Finding the right pressure for a chosen volume per atom in BP (zinc blende)

The question here is which pressure brings the volume per atom of BP (zinc blende) to 10.77 Å³, within 0.05 Å³. We answer it with SevenNet-l3i5+D3(BJ) calculations in SevenNet. The possible settings are 0, 5, 10 and 20 GPa. Runs at other values are not an option.

We start at 0 GPa and get 11.37 Å³. With the current value too high, we can use a simple physical fact. Pressure lowers the volume per atom. Following this, the search moves to 5 GPa and obtains 11.02 Å³.

The linear estimate from the last two runs is about 8.6 GPa. The nearest setting to that is 10 GPa, and the run there gives 10.75 Å³. This meets the target of 10.77 Å³ within the tolerance, so no further runs are needed. In all, the search took three runs.